### Finding the biaxial strain in the (001) plane that gives Si3Ge4Sn (Amm2) a chosen mean nearest-neighbour distance

We look for the biaxial strain in the (001) plane that brings the mean nearest-neighbour distance of Si3Ge4Sn (Amm2) to 2.4740 Å, allowing a tolerance of 0.0020 Å. The calculations use GFN1-xTB in tblite 0.8.0. Since calculations could be done at -1.2, 0, +1.2 and +2.4 % only, the question must be answered among these values.

The first run, at -1.2 %, gives 2.4611 Å. With the value too low, the relevant fact is that stretching a crystal usually moves its atoms apart. Accordingly the next run uses +1.2 %, giving 2.4777 Å. Since the target falls between the values at -1.2 % and +1.2 %, we try 0 %, which lies in between, and obtain 2.4694 Å. The results for the adjacent settings 0 % and +1.2 % straddle 2.4740 Å, and neither is close enough. Of the two, +1.2 % is nearer, giving 2.4777 Å. Drawing a straight line between the two results, one would expect to reach the target at about +0.7 %.